Calculations with PBEsol in VASP 6.6.1 were used to determine the biaxial strain in the (111) plane for which Mg2OsH6 (Fm-3m) reaches a volume per atom of 8.14 Å³, within 0.02 Å³. The available runs are restricted to -1, 0, +1 and +2 %, and intermediate settings were not computed.

A first calculation at 0 % yields 8.03 Å³. So far the result is too low. Because stretching a crystal usually gives it more volume, the search continued with +2 % and obtained 8.27 Å³. A linear estimate from the last two runs points to about +0.9 %. We used +1 %, as near to this as possible, and found 8.15 Å³. The target, 8.14 Å³, is thus reached within the tolerance after three runs, and the search ends.

For reference, the runs just described are summarised below in the order in which they were performed.

```
strain (%)  volume per atom (Å³)
0                           8.03
2                           8.27
1                           8.15
```